### Which of the crystals of space group C222 has the wanted band gap

One candidate at a time, PBEsol runs in VASP look for a crystal among 13 crystals of space group C222 with a band gap of 3.86 eV, within 0.20 eV. Before these calculations, the crystal structures had been relaxed with PBE.

The mean atomic mass of each candidate is already known:

<table>
<tr><th>candidate</th><th>mean atomic mass (u)</th></tr>
<tr><td>ZnCoSn8</td><td>107</td></tr>
<tr><td>Ti2VMoSi8</td><td>39</td></tr>
<tr><td>Ti2GeO6</td><td>29</td></tr>
<tr><td>Cr2MoGe6</td><td>71</td></tr>
<tr><td>Zr3TiO8</td><td>37</td></tr>
<tr><td>ZrSi2O6</td><td>27</td></tr>
<tr><td>ZnFeSn8</td><td>107</td></tr>
<tr><td>YSc4Ga2InN8</td><td>40</td></tr>
<tr><td>Sn2CO6</td><td>38</td></tr>
<tr><td>CuAuSn8</td><td>121</td></tr>
<tr><td>AuPdSn8</td><td>125</td></tr>
<tr><td>ZrTi3O8</td><td>30</td></tr>
<tr><td>Cr2MoSi6</td><td>41</td></tr>
</table>

Since a higher mean atomic mass has mostly meant a smaller band gap for crystals of space group C222 in earlier results, the next candidate is picked by its mean atomic mass.

Cr2MoSi6 comes first. Its band gap is 0.21 eV. To go up, the next choice is ZrSi2O6, whose mean atomic mass of 27 u is lower. It gives 5.00 eV. A straight line through the two latest results reaches the target at a mean atomic mass of about 30 u. Next is ZrTi3O8, the closest left at 30 u, giving 2.17 eV. Since the result falls short of the target, the next candidate is chosen with a lower mean atomic mass. This is Ti2GeO6, with a mean atomic mass of 29 u, and its calculation yields 3.65 eV. Outcome: none. By the search rule and the results so far, the mean atomic mass should lie between 27 u and 29 u. No remaining candidate has a mean atomic mass in that interval. The nearest value came from Ti2GeO6 (3.65 eV).